Finding the biaxial strain in the (0001) plane that gives AlCuTe2 (P3m1) a target in-plane stress

The question is at which biaxial strain in the (0001) plane the in-plane stress of AlCuTe2 (P3m1) reaches -0.67 GPa, within 0.10 GPa. I answered it with LDA calculations in GPAW. I can only run the calculations at -1, -0.5, +0.5 and +1 %, so the answer has to come from one of those settings.

I started at +0.5 % and got 0.60 GPa. So far the value is too high. We know that more stretching needs more tensile stress, so the next setting I tried was -0.5 %. It gave -0.61 GPa. That is within the tolerance, so I stopped there.